We calculate the electron affinity of 9 sheets that contain sulfur one by one with LDA in SIESTA until one reaches 4.010 eV within 0.050 eV. We use crystal structures that were relaxed beforehand with r2SCAN. The table below collects the band gap of every candidate from earlier calculations.

<table>
<tr><th>candidate</th><th>band gap (eV)</th></tr>
<tr><td>ZrPt2Se2S4</td><td>1.125</td></tr>
<tr><td>Al6Se5S</td><td>1.869</td></tr>
<tr><td>In6Se5S</td><td>1.438</td></tr>
<tr><td>Zr2PtSe2S4</td><td>1.059</td></tr>
<tr><td>Pt3Se2S4</td><td>1.604</td></tr>
<tr><td>Ga6Se5S</td><td>1.905</td></tr>
<tr><td>Ga2TeS</td><td>1.425</td></tr>
<tr><td>Ga2SeS</td><td>2.157</td></tr>
<tr><td>Zr3Se2S4</td><td>0.877</td></tr>
</table>

For sheets that contain sulfur, earlier results link a larger band gap to a mostly smaller electron affinity, and the search relies on this link. For the first candidate, Ga2TeS, the calculation yields 4.269 eV. The result is too high. A larger band gap points to Pt3Se2S4, with 1.604 eV, and the calculation gives 4.656 eV. The result for Pt3Se2S4 moves away from the target, against the rule of thumb, so the band gap does not decide the matter on its own. Since the result is too high, the next candidate has a larger band gap. We choose Ga2SeS (2.157 eV) and obtain 3.943 eV. We continue with Ga6Se5S, whose band gap is smaller at 1.905 eV, because the last result is too low. This yields 3.996 eV. The value lies within the tolerance, so this is the crystal in question and no further candidates need checking.